# The lattice parameter a of MgAu2F12 (P-4m2) as we varied the pressure

We used VASP with r2SCAN+D3(BJ) to work out which pressure gave MgAu2F12 (P-4m2) a lattice parameter a of 5.825 Å, allowing 0.005 Å either way. Only the settings 0, 0.5, 1, 1.5 and 2 GPa are admissible for the calculations.

The first run, at 0 GPa, gave 5.928 Å. At this point the value was too high. We knew that pressure usually shortens the lattice parameters, so we moved to 1 GPa, which gave 5.875 Å.

Going by a straight line through the two latest results, the target sat at roughly 1.94 GPa. The closest setting on offer was 2 GPa, which came out at 5.828 Å. That landed within the tolerance, which ended the search.